We look for the pressure at which Ta2O5 (I4/mmm) has a minimum direct gap of 3.65 eV. A deviation of up to 0.02 eV is accepted. The calculations use HSE06@PBE in GPAW. The geometries come from an earlier relaxation with PBEsol, a separate method. We can run calculations at the following settings only: 0, 2.5, 5 and 10 GPa.

We begin with a run at 0 GPa. This gives 3.48 eV.

The first run was made at a setting at one end of the range, and its value was too low, so only settings on one side remain. The next run therefore uses 5 GPa, which gives 3.57 eV.

A linear estimate from the last two runs puts the target near 9.4 GPa. The closest setting that can be used is 10 GPa. The run there gives 3.69 eV.

No available setting meets the target. The results for 5 GPa and 10 GPa lie on either side of 3.65 eV. Both miss the tolerance. The closest is 10 GPa, which gives 3.69 eV. Straight-line interpolation puts the target at about 8.3 GPa.